## A crystal of required formation energy, sought among crystals of four elements

Candidates are drawn from 10 crystals of four elements, and for each in turn the formation energy is calculated with PBEsol in VASP 6.6.1. The aim is a value of -0.6783 eV/atom, within 0.1000 eV/atom. The table below lists the volume per atom for each candidate, taken from earlier calculations.

| candidate | volume per atom (Å³) |
|---|---|
| Al3GaP2N2 (P3m1) | 15.2 |
| VPt2Te2Se4 (C2/m) | 21.9 |
| ZrTaNb2W2 (Pmma) | 18.2 |
| YScAl2O6 (Fm-3m) | 9.7 |
| Cu2Ag3AuSn2 (Pm) | 16.9 |
| MgAg2GeTe4 (Ama2) | 31.1 |
| Ti4FeCoIr2 (R-3m) | 13.8 |
| MgBe5B4O12 (P2/m) | 7.3 |
| ZrNb2Pb3O9 (Pm) | 13.6 |
| Ta3Nb3As5P (Cm) | 16.8 |

In earlier results for crystals of four elements, those with a larger volume per atom have mostly shown a higher formation energy. The search makes use of this.

1. The search begins with Cu2Ag3AuSn2, which gives -0.0064 eV/atom.
2. The result exceeds the target. The next candidate is therefore ZrNb2Pb3O9, whose volume per atom is smaller at 13.6 Å³, and it yields -2.2452 eV/atom.
3. Drawing a straight line through the two latest results gives a volume per atom of roughly 15.9 Å³. Al3GaP2N2, with 15.2 Å³, is nearest among those remaining and returns -0.5597 eV/atom.
4. From the last two results, a linear estimate suggests a volume per atom of about 15.1 Å³. The remaining candidate nearest to this is Ti4FeCoIr2 (13.8 Å³), giving -0.6749 eV/atom.

The result falls within the tolerance of the target, so this is the crystal being sought.